Calculations in UPET 0.3.1 with PET-OMat-S+D3(BJ) give the elastic constant C12 of one candidate at a time. The search covers 11 crystals of space group P3m1 that contain sulfur. The target is 47.8 GPa, within 1.0 GPa.

From earlier calculations, we already have the volume per atom for each candidate:

| candidate | volume per atom (Å³) |
|---|---|
| In2TeS | 30.5 |
| Ga2AgSbS5 | 21.8 |
| Al3Ga5Te2Se3S3 | 24.5 |
| Zr2HfSeS5 | 22.2 |
| Sn4SeS7 | 23.1 |
| Hg2SeS | 27.7 |
| Al6Ga2Te2Se3S3 | 24.6 |
| ZrHfS4 | 21.9 |
| Hf3SeS5 | 22.0 |
| Zn3HgS4 | 20.9 |
| MgZn2SeS2 | 21.5 |

The choice is guided by earlier results. In crystals of space group P3m1 that contain sulfur, a larger volume per atom mostly comes with a lower elastic constant C12.

First up: Sn4SeS7, with an elastic constant C12 of 36.1 GPa.

That is too low. So a crystal with a smaller volume per atom comes next: MgZn2SeS2, whose volume per atom is 21.5 Å³. It gives 48.0 GPa.

The result matches 47.8 GPa within the tolerance. The search among the crystals stops here.